Calculations with PET-OMAD-S in UPET 0.3.1 tell us at which share of Pd replaced by Pt the volume per atom of Pd2SiGe (Pmn2_1) equals 15.396 Å³ within 0.010 Å³. The available runs use 0, 37.5, 62.5, 75 and 100 %, and nothing lies in between.

We start at 0 % and obtain 15.155 Å³. The search starts at the end of the available range, but the value there is too low. As a result, every remaining candidate lies on one side, and 62.5 % comes next. It yields 15.395 Å³. With this value inside the tolerance, no further run is needed.